The aim is to find the strain along [0001] under uniaxial stress at which the density of Cu5AuSn6 (P-3m1) comes to 8.83 g/cm³, within 0.01 g/cm³, using AM05 calculations in SIESTA. The accessible settings are limited to -1.5, -0.75, 0, +0.75 and +1.5 %, and no intermediate values can be run.

At 0 %, the first run gives 8.86 g/cm³. At this stage the value is too high. Given that stretching a crystal usually lowers its density, +1.5 % is the setting to try next, and it gives 8.80 g/cm³.

Using a straight line through the last two runs, the estimate is about +0.75 %. The nearest setting, +0.75 %, yields 8.83 g/cm³. Here the result falls within the tolerance, which concludes the search.